**Locating the biaxial strain in the (100) plane at which GaAl3N4 (I-42m) reaches a target shear modulus**

Calculations with PBEsol in Quantum ESPRESSO determine at which biaxial strain in the (100) plane the shear modulus of GaAl3N4 (I-42m) comes to 115.4 GPa within 0.1 GPa. The available settings are limited to -4.5, -3, -1.5 and 0 %.

The first run, at 0 %, gives 115.8 GPa. The result at the extreme setting exceeds the target, which leaves settings on a single side. Of these, -3 % is the next to run, and it returns 111.6 GPa. We narrow the range between -3 % and 0 % with a run at -1.5 %, which yields 115.2 GPa. The search ends without a match. The neighbouring settings -1.5 % and 0 % bracket the target of 115.4 GPa, yet both results lie outside the tolerance. -1.5 % comes closest, at 115.2 GPa, and a straight line between the two results crosses the target near -1.0 %.